**Selection of a crystal by longitudinal speed of sound from crystals of space group Amm2 that contain sulfur**

Among 13 crystals of space group Amm2 that contain sulfur, a crystal with a longitudinal speed of sound of 4.189 km/s, within 0.080 km/s, was sought. Candidates were calculated one after another with PET-OMat-S in UPET 0.3.1.

Each candidate was listed with its mean atomic mass, which was known beforehand.

```json
[
  {"candidate": "Cd3CoSeS3", "mean atomic mass (u)": 71.4},
  {"candidate": "Cd2Hg2TeSeS2", "mean atomic mass (u)": 112.1},
  {"candidate": "MgCdHg2Te3S", "mean atomic mass (u)": 119.1},
  {"candidate": "Mg4GaInAg2S8", "mean atomic mass (u)": 47.1},
  {"candidate": "Cd3HgTeSeS2", "mean atomic mass (u)": 101.1},
  {"candidate": "Cd4TeSeS2", "mean atomic mass (u)": 90.0},
  {"candidate": "In8Ge2Sb4SeS", "mean atomic mass (u)": 103.9},
  {"candidate": "MgZn2CdS4", "mean atomic mass (u)": 49.5},
  {"candidate": "Cu4Hg2GeSnS8", "mean atomic mass (u)": 68.9},
  {"candidate": "Cd3CoSe2S2", "mean atomic mass (u)": 77.3},
  {"candidate": "Hg4TeSeS2", "mean atomic mass (u)": 134.1},
  {"candidate": "Fe8Te6SeS", "mean atomic mass (u)": 82.7},
  {"candidate": "Cd3CoS4", "mean atomic mass (u)": 65.6}
]
```

In earlier results for crystals of space group Amm2 that contain sulfur, those with a higher mean atomic mass had mostly shown a lower longitudinal speed of sound. The candidates were selected on this basis.

1. MgCdHg2Te3S was calculated first and gave 3.026 km/s.
2. The result fell short of the target, and Cd3CoSe2S2, whose mean atomic mass was 77.3 u, was chosen for its lower mean atomic mass. It gave 3.866 km/s.
3. The linear estimate from the last two results pointed to a mean atomic mass of about 61.2 u, and Cd3CoS4, whose mean atomic mass was 65.6 u, came closest of the remaining crystals. It gave 4.339 km/s.
4. Following a straight line through the two latest results, the target lay at a mean atomic mass of about 69.3 u. Cu4Hg2GeSnS8, at 68.9 u, was the nearest of those left and gave 4.203 km/s.

This was the crystal that had been looked for, and the search ended.